The question is which pressure brings the lattice parameter a of Al2Co (P-3m1) to 2.733 Å, with a tolerance of 0.003 Å. It is answered with PBEsol calculations in GPAW. No runs can be made at settings other than 0, 2, 4 and 8 GPa.

At 0 GPa, the first calculation gives 2.761 Å. The last result is too high. Given that pressure usually shortens the lattice parameters, the search moves to 4 GPa. This setting yields 2.731 Å. This is within the tolerance, and the search ends here.